### A worked search: matching a target shear modulus among crystals of space group C2/m

Here we search 13 crystals of space group C2/m for one with a shear modulus of 24.58 GPa, with a tolerance of 3.00 GPa. Each step is a PET-OMat-S calculation in UPET for a single candidate.

From earlier calculations, we already know the volume per atom of each candidate. They are listed here.

| candidate | volume per atom (Å³) |
|---|---|
| Cr2PbAs2H2O10 | 11.968 |
| Na4PdPtAs4 | 22.953 |
| Co3PdSi8 | 13.569 |
| TiTaAl2C4 | 10.315 |
| Ge6Te2Se3S | 24.050 |
| In2Ni3Bi2 | 19.986 |
| HfTa2CrW2 | 17.307 |
| Hf4CdPt | 20.590 |
| CoNiCu | 11.144 |
| Mg6Te5Se | 25.708 |
| Ca2HfPtO6 | 12.270 |
| Pb4Te2SeS | 31.854 |
| Ti4CoIr7 | 15.553 |

Earlier results tell us something helpful about crystals of space group C2/m: those with a larger volume per atom mostly have a lower shear modulus. We let this guide the search.

To begin, we take TiTaAl2C4, which gives 111.26 GPa. Too high. The next candidate should have a larger volume per atom, so we take Mg6Te5Se, at 25.708 Å³, and get 32.55 GPa. To bring the value down toward the target, we try Pb4Te2SeS, with a larger volume per atom of 31.854 Å³. The result is 22.36 GPa. This crystal matches the target closely enough, and the search is complete.